### Tuning the density of Al4GaN5 (R3m) by biaxial strain in the (0001) plane

The aim was to find the biaxial strain in the (0001) plane at which the density of Al4GaN5 (R3m) reached 3.818 g/cm³, within 0.010 g/cm³. This was done with PET-MAD-S 1.6 calculations in UPET 0.3.1. Runs could be performed only at -1.6, -0.8, 0, +0.8 and +1.6 %.

Starting at 0 %, the first result was 3.870 g/cm³. Because stretching a crystal usually lowers its density, and the value obtained so far was too high, the appropriate next setting was +0.8 %. It gave 3.820 g/cm³. The result lay within the tolerance of the target, so the search for 3.818 g/cm³ was complete after two runs.